Which of 8 boron-doped crystals has a maximum gap near the Fermi level of 2.095 eV, within 0.100 eV? The maximum gap near the Fermi level is calculated for one candidate at a time. The calculations use PBE in GPAW.

The distance to the site's neighbours of every candidate is known from earlier calculations. Here they are.

| candidate | crystal structure | defect | mean distance to neighbours (Å) |
|---|---|---|---|
| Si11Ge | P3m1 | B-doped, cell of 48 atoms | 2.109 |
| Si3GeO8 | C2/m | B-doped, cell of 36 atoms | 1.958 |
| Si5Ge7 | P3m1 | B-doped, cell of 36 atoms | 2.156 |
| GeC | zinc blende | B-doped, cell of 32 atoms | 2.028 |
| HfSiO4 | I-4m2 | B-doped, +1% biaxial strain in the (001) plane, cell of 24 atoms | 1.467 |
| SiC | wurtzite | B-doped, +1.5% biaxial strain in the (0001) plane, cell of 36 atoms | 1.961 |
| SiGeO4 | I-4 | B-doped, cell of 30 atoms | 1.468 |
| SiGeS4 | I-4 | B-doped, cell of 30 atoms | 1.931 |

Earlier results for boron-doped crystals show a trend. Those with a larger distance to the site's neighbours mostly have a smaller maximum gap near the Fermi level. This guides the choice. B-doped Si5Ge7 is calculated first. The result is 0.375 eV. The value falls short. So the search moves to a smaller distance to the site's neighbours. Next is B-doped SiGeS4, with 1.931 Å. It yields 2.120 eV. The value lies within the tolerance. The crystal we wanted has been found.